### Finding the right thickness of a film with (11-20) faces for a chosen band gap in Cd2TeSe (P3m1)

At which thickness of a film with (11-20) faces does the band gap of Cd2TeSe (P3m1) reach 1.095 eV, give or take 0.030 eV? Calculations with PBEsol in VASP can answer that. The possible settings are 6.7, 8.9, 11.1 and 13.3 Å. Runs at other values are not an option.

At 11.1 Å, the first calculation comes out at 1.266 eV.

It is too high so far, but one run alone cannot tell us which way to move. A second run at 13.3 Å gives 1.113 eV.

With this result inside the tolerance, the search is complete after two runs.